Out of 14 films with (10-10) faces, we look for one with an electron affinity of 3.90 eV, within 0.10 eV, and compute the electron affinity one candidate at a time with HSE06 in VASP. The structures we start from come out of an earlier relaxation with PBE, not with the method used here. Earlier calculations already give the band gap of each candidate, so we list them here.

```json
[
  {"candidate": "LiI(10-10)", "crystal structure": "wurtzite", "film": "4.0 Å", "band gap (eV)": 5.70},
  {"candidate": "BN(10-10)", "crystal structure": "wurtzite", "film": "6.6 Å", "band gap (eV)": 5.45},
  {"candidate": "CdPbTe2(10-10)", "crystal structure": "R-3m", "film": "7.8 Å", "band gap (eV)": 1.40},
  {"candidate": "HgS(10-10)", "crystal structure": "P6_3mc", "film": "3.7 Å", "band gap (eV)": 1.45},
  {"candidate": "CdS(10-10)", "crystal structure": "P6_3mc", "film": "3.6 Å", "band gap (eV)": 2.88},
  {"candidate": "SiC(10-10)", "crystal structure": "P6_3mc", "film": "8.0 Å, H-capped", "band gap (eV)": 3.77},
  {"candidate": "Cd2SeS(10-10)", "crystal structure": "–", "film": "8 Å, S at the surface", "band gap (eV)": 2.42},
  {"candidate": "NaS(10-10)", "crystal structure": "P-62m", "film": "11.1 Å", "band gap (eV)": 1.45},
  {"candidate": "MgTe(10-10)", "crystal structure": "–", "film": "7 Å, Te at the surface", "band gap (eV)": 2.19},
  {"candidate": "HfSiO4(10-10)", "crystal structure": "P6_3mc", "film": "5.1 Å", "band gap (eV)": 6.07},
  {"candidate": "Al6As5P(10-10)", "crystal structure": "P31m", "film": "18.1 Å", "band gap (eV)": 2.20},
  {"candidate": "B6As2PN3(10-10)", "crystal structure": "P31m", "film": "13.4 Å", "band gap (eV)": 0.97},
  {"candidate": "ZnO(10-10)", "crystal structure": "wurtzite", "film": "11.4 Å", "band gap (eV)": 2.45},
  {"candidate": "Sc2InN3(10-10)", "crystal structure": "P-3m1", "film": "11.3 Å", "band gap (eV)": 0.85}
]
```

Here the band gap helps us. For films with (10-10) faces, earlier results show that a larger band gap mostly means a smaller electron affinity, so we pick candidates accordingly.

First up is Al6As5P(10-10). It comes out at 3.61 eV. That lands too low. We choose HgS(10-10), which has a smaller band gap of 1.45 eV, and get 4.57 eV. Fitting a straight line to the last two results, we land at a band gap of roughly 1.97 eV. Among those left, MgTe(10-10) is closest with 2.19 eV, and it gives 3.93 eV. So this is the crystal we are looking for, and we stop after three runs.